At which biaxial strain in the (0001) plane does the volume per atom of Sn4TeS7 (P3m1) reach 24.55 Å³, within 0.07 Å³? We answer this with r2SCAN+D3(BJ) calculations in VASP 6.6.1. The accessible settings are restricted to -1.5, 0, +1.5 and +3 %.

Starting from 0 %, the calculation gives 24.07 Å³. The value obtained so far is too low. It is known that stretching a crystal usually gives it more volume, so the search moves to +3 % and obtains 24.93 Å³.

From a straight line through the last two runs, the target lies near +1.7 %. Running at the nearest setting, +1.5 %, yields 24.52 Å³. This value falls inside the tolerance, which concludes the search.